Determination of the biaxial strain in the (010) plane required for a given minimum direct gap of MgSiN2 (Pna2_1)

Calculations with PBE+D3, carried out in SIESTA, are used to find the biaxial strain in the (010) plane at which MgSiN2 (Pna2_1) has a minimum direct gap of 4.487 eV, to within 0.020 eV. The geometries on which these values rest were obtained by relaxation with PBEsol. At settings other than -1, 0, +1 and +2 %, no runs could be done.

The calculation at 0 % serves as a starting point and gives 4.635 eV.

The result exceeds the target, and one run alone does not show which way the setting should change. A second run at +2 % gives 4.337 eV.

By a linear estimate based on the last two runs, the target lies at about +1.0 %. The next run is therefore at +1 %, with the result 4.493 eV.

This result is close enough to the target of 4.487 eV, so the search stops here, after three runs in total.